Goal: find the pressure at which the Fermi velocity of AlNi2Ag (F-43m) reaches 5.886 ×10⁵ m/s, within 0.020 ×10⁵ m/s. Calculated with PBEsol in VASP. Settings are limited to 0, 3, 6 and 12 GPa. Other values cannot be run.

Initial setting 0 GPa. Got 5.722 ×10⁵ m/s. The first run used the setting at one end of the range. Its value was too low. Only settings on one side are left, so 6 GPa is next. It gives 5.899 ×10⁵ m/s. 6 GPa works. Value 5.899 ×10⁵ m/s, on target. Two runs in all. Interpolating between runs, exactly 5.886 ×10⁵ m/s would come at about 5.56 GPa.